The aim here is to find, among 9 single layers, one with an ionisation energy of 6.709 eV to within 0.070 eV. Each candidate gets its own WC calculation in Quantum ESPRESSO, one after the other. All geometries come from an earlier relaxation with PBEsol. From previous calculations we know the band gap for every candidate. Here they are:

```
candidate  band gap (eV)
ZrHf2S6             1.09
MnBiSbSe4           0.32
SnBi2Te4            0.71
CdGeBr6             1.54
PbBi2Te4            0.99
ScCl3               3.96
Hf2SnS6             1.04
CrCl3               1.78
CdGeI6              0.37
```

Among single layers, a larger band gap has mostly gone with a higher ionisation energy in earlier results, so that is our guide here. The search opens with MnBiSbSe4. Its ionisation energy is 4.866 eV. That is too low, so we moved to a crystal with a larger band gap: CrCl3, at 1.78 eV. It gives 6.486 eV. Since we fell short, the next candidate is ScCl3, whose band gap is larger at 3.96 eV. It comes out at 8.128 eV. We are stopping the search at this point. Based on what we have computed and on the rule we followed, the wanted band gap lies somewhere between 1.78 eV and 3.96 eV. None of the candidates still untried sits in that interval. For the record, CrCl3's value of 6.486 eV was the closest we got.